For InN (rock salt), find the share of In replaced by Nb at which the volume per atom comes to 11.73 Å³ within 0.10 Å³. Each run is a calculation with PBEsol in Quantum ESPRESSO. Results can be obtained for 0, 25, 50, 75 and 100 %, and for no other settings.

A first calculation at 100 % yields 10.49 Å³. Result of the first run: too low, at an extreme setting. That leaves the settings on one side only. Next: 75 %, which gives 11.05 Å³.

By a linear estimate from the last two runs, the target lies near 45 %. The closest setting available, 50 %, gives 11.67 Å³. The search therefore ends here, after three runs, with a result close enough to 11.73 Å³.